# Target band gap of SrPtTeO6 (P312): scan over biaxial strain in the (0001) plane

Calculations with PBEsol in the unnamed plane-wave code were run for SrPtTeO6 (P312) to find the biaxial strain in the (0001) plane giving a band gap of 2.54 eV, within 0.01 eV. The available settings were -4.5, -3, -1.5 and 0 %, and no runs were made at other values.

We started at 0 %, which gave 2.27 eV. The opening run sat at one end of the range of settings, and its result was too low. That left settings on one side only, and the run at -1.5 % that followed gave 2.42 eV. The last two runs, joined by a straight line, pointed to about -2.7 %. The next run was therefore made at -3 %, the nearest available setting, and gave 2.49 eV. From the last two runs, a linear estimate placed the target near -4.1 %. We used the closest available setting, -4.5 %, and obtained 2.54 eV. With this result inside the tolerance, the search was complete after four runs.